**Finding which of the sheets that contain selenium reach a wanted interlayer binding energy**

Here 11 sheets that contain selenium are screened for an interlayer binding energy of 0.1197 J/m², within 0.0080 J/m². The interlayer binding energy of each candidate is computed separately with LDA in VASP.

For each candidate, the layer spacing is available from earlier calculations. The table that follows gives these values.

```
candidate                              form  layer spacing (Å)
WSe2                 turned 180°, Se over W               6.41
GaSe                turned 180°, Se over Se               8.55
MoSe2               turned 180°, Se over Mo               6.37
WSeS                     parallel, S over W               6.21
Sb2TeSe2               parallel, Se over Se              10.53
NbSeS                turned 180°, Se over S               6.56
ZrSeS                  parallel, Se over Se               5.82
PtSe2      turned 180°, Se over a deeper Se               5.24
NbSe2         turned 180°, Se over a hollow               6.05
Bi2Te2Se            turned 180°, Te over Se              10.95
PbSe                turned 180°, Pb over Pb               4.23
```

The choice of candidates rests on earlier results for sheets that contain selenium. In these, the interlayer binding energy is mostly lower where the layer spacing is larger. The search starts with NbSe2, which gives 0.3596 J/m². Since the result is too high, Bi2Te2Se is chosen next for its larger layer spacing of 10.95 Å. It yields 0.1056 J/m². A straight line through the last two results puts the target at a layer spacing of about 10.68 Å. Of the crystals left, Sb2TeSe2 comes nearest (10.53 Å) and gives 0.1149 J/m². This crystal is therefore the one that was sought.